We ask at which number of layers the minimum direct gap of GaSe (P6_3/mmc) reaches 2.6 eV, within 0.1 eV. r2SCAN calculations in GPAW 26.7.0 answer this. We used structures relaxed with PBE+D3(BJ). Calculations are available only at 1, 2, 3 and 4 layers.

The first run, at 3 layers, gives 1.8 eV. Too low so far. With one run, the way is unclear. We test 1 layer, which gives 2.6 eV. The target is reached within the tolerance. In total, two runs were made.